Finding the biaxial strain in the (001) plane that gives FeS2 (Pnnm) a target minimum direct gap

The minimum direct gap of FeS2 (Pnnm) depends on the biaxial strain in the (001) plane, and r2SCAN runs in Quantum ESPRESSO 7.5 are used to find where it reaches 1.507 eV, within 0.010 eV. These calculations start from structures relaxed with another method, LDA. Only the settings -1, 0, +1 and +2 % are supported for runs.

The search starts at 0 %, where the result is 1.593 eV. This is too high, and one run does not show which way to go. A second run at +1 % gives 1.506 eV. With this result inside the tolerance, the workflow finishes after two runs. Interpolation between the runs places the exact value of 1.507 eV at about +0.99 %.